I wanted the biaxial strain in the (010) plane at which MgGeO3 (Cmcm) has an in-plane stress of 9.140 GPa, to within 1.000 GPa. To find it, I ran SCAN in VASP. The only settings available for runs are -2, -1, +1 and +2 %.

The first run, at +1 %, gives 4.749 GPa.

The result so far is too low. Since more stretching needs more tensile stress, I moved to +2 %, which gives 9.053 GPa. This meets the target of 9.140 GPa within the tolerance, and I stopped after two runs.